The runs below search for the pressure that gives HfO2 (rutile) a band gap of 3.73 eV, allowing 0.01 eV either way. They were done with PBEsol in GPAW. The crystal structures had been relaxed with PBE before these calculations were made. The data set contains runs for 0, 3, 6 and 12 GPa, and for no other settings.

The first run, at 0 GPa, gives 3.65 eV.

The first run used a setting at one end of the available range, and its value came out too low. Only settings on one side of it remain, so the next run uses 3 GPa. It gives 3.69 eV.

A straight line through the last two runs reaches the target at about 6.0 GPa. The nearest available setting is 6 GPa, which gives 3.73 eV.

That lies close enough to the target of 3.73 eV, so no further runs are needed.